# Screening of films that contain silver for a target electron affinity

Among 11 films that contain silver, a crystal with an electron affinity of 4.355 eV, within 0.060 eV, is sought. Candidates are calculated one after the other with r2SCAN in the unnamed plane-wave code. The crystal structures had been relaxed with PBEsol before these calculations were made.

The band gap of each candidate, as known from earlier calculations, is listed in the following table.

| candidate | crystal structure | film | band gap (eV) |
|---|---|---|---|
| Na2Ag3Cl5(010) | C2/m | 5.9 Å | 2.6 |
| Ag2Te(010) | P2_1/c | 6.6 Å | 0.7 |
| AlAgS2(11-20) | P3m1 | 8.7 Å | 1.9 |
| In2AgAuO4(11-20) | P-6m2 | 6.6 Å | 0.2 |
| In2Ag3BiO6(010) | C2/m | 15.3 Å | 1.8 |
| InAgSe2(100) | P4/nmm | 7.9 Å | 0.2 |
| In2CuAgS4(100) | I-4 | 8.4 Å | 1.0 |
| AlGaAg2As2I2(100) | C2 | 6.1 Å | 1.4 |
| LiTa2AgTe6(010) | C2/m | 7.3 Å | 0.2 |
| Ag2O(111) | Pn-3m | 8.2 Å | 0.8 |
| CsAg3S2(100) | C2/m | 14.6 Å | 0.8 |

In choosing candidates, use is made of earlier results for films that contain silver, in which a smaller electron affinity was mostly found where the band gap was larger.

A first calculation was made for InAgSe2(100), giving 4.664 eV.

That is too high, so the next candidate should have a larger band gap: Ag2Te(010), with a band gap of 0.7 eV. It gives 4.307 eV.

The target of 4.355 eV is met by this crystal, so the search is ended here.